Locating the shear strain between [1-100] and [11-20] at which Ga5InP6 (P3m1) attains a given band gap

The shear strain between [1-100] and [11-20] at which the band gap of Ga5InP6 (P3m1) attains 0.72 eV, within 0.01 eV, was located by means of LDA calculations in GPAW. The crystal structures used in these calculations had previously been relaxed with r2SCAN. Runs are available at 0, +1.8, +3.6 and +5.4 % and at no other settings.

At 0 %, the initial run gave a value of 0.79 eV. An extreme setting was used for the first run, and its value exceeded the target. The remaining candidates therefore all lay to one side of it. Moving to +3.6 % gave 0.64 eV.

A straight line through the last two points reaches the target at about +1.7 %. The nearest available setting is +1.8 %, which gave 0.72 eV. With this value inside the tolerance, the search was concluded.